This search seeks the share of S replaced by Se for which the mean nearest-neighbour distance of LiAlS2 (R3m) equals 2.251 Å within 0.004 Å. All runs are MACE-MPA-0 calculations in MACE 0.3.16. Only the settings 0, 25, 75 and 100 % are available for calculation.

Starting at 75 %, the result is 2.323 Å. Too high a value results. A second run at 0 % is made to find the direction and gives 2.244 Å.

The target lies between the results at 0 % and 75 %. The next run is at 25 %, between the two, and gives 2.262 Å. No available setting meets the target of 2.251 Å within the tolerance. The target falls between the results for 0 % and 25 %, which are adjacent settings. Of these two, 0 % comes closest, with 2.244 Å. Linear interpolation places the target at about 10 %.